The aim of this numerical experiment is to find, among 11 crystals that contain aluminium, one whose Debye temperature is 431 K within 10 K. The Debye temperature is calculated with MACE-MPA-0 in MACE, one candidate at a time.

The starting point is the mean nearest-neighbour distance of the candidates, taken from earlier calculations and given in the following table.

\begin{tabular}{lrr}
\hline
candidate & structure & mean nearest-neighbour distance (Å) \\
\hline
Y2Sc2AlInAs6 & P2/m & 2.79 \\
Al2CS & P3m1 & 2.03 \\
HfAl2SnO6 & P4/mmm & 2.00 \\
AlInSe2 & P4/mmm & 2.86 \\
Y4Sc2AlInN8 & P1 & 2.18 \\
Ti12AlIn3N4 & Im-3m & 2.27 \\
ZrAlFe4 & Pmma & 2.51 \\
Hf2Al3Pd & R-3m & 2.73 \\
Al3Cu3AgPt5 & P2/m & 2.64 \\
NaAlGe & half-Heusler & 2.77 \\
NbAlCoCu & P4mm & 2.52 \\
\hline
\end{tabular}

Since earlier results for crystals that contain aluminium show a lower Debye temperature mostly accompanying a larger mean nearest-neighbour distance, this relation serves as a guide in the search.

The first candidate is Y2Sc2AlInAs6, for which the Debye temperature comes out as 294 K. The result is below the target, so we continue with ZrAlFe4, a candidate with a smaller mean nearest-neighbour distance (2.51 Å), and obtain 432 K. Since the value falls inside the tolerance, the search ends here with this crystal as the one sought.